For WSi2 (I4/mmm), a lattice parameter a of 3.179 Å is wanted, with a tolerance of 0.002 Å. The pressure is changed from run to run, and the lattice parameter a is calculated each time with PBE in Quantum ESPRESSO 7.5. Runs are restricted to a fixed set of settings, namely 0, 2.5, 5 and 10 GPa.

The first run is made at 2.5 GPa, and a value of 3.215 Å is obtained. The result obtained so far is too high. This can be corrected by using the fact that pressure usually shortens the lattice parameters. On that basis 10 GPa is chosen, giving 3.179 Å. The difference from the target, 3.179 Å, is now within the tolerance, so the search can be ended.